The static permittivity of YScInN3 (P3m1) depends on the biaxial strain in the (0001) plane. The aim is a value of 57, within 2. The runs use PBE in the unnamed plane-wave code. Calculations are available only at -3, -1.5, 0, +1.5 and +3 %.

A first calculation at -1.5 % yields 47. The value so far is below the target. The direction of change is not yet known. A second run at 0 % gives 52. By a straight line through the last two results, the target lies at about +1.5 %. Of the available settings, +1.5 % is nearest. It yields 60. The search ends without a match. The results for the adjacent settings 0 % and +1.5 % bracket the target of 57. Both miss the tolerance. The nearer result is 60, from +1.5 %. A straight line between them crosses the target at about +0.9 %.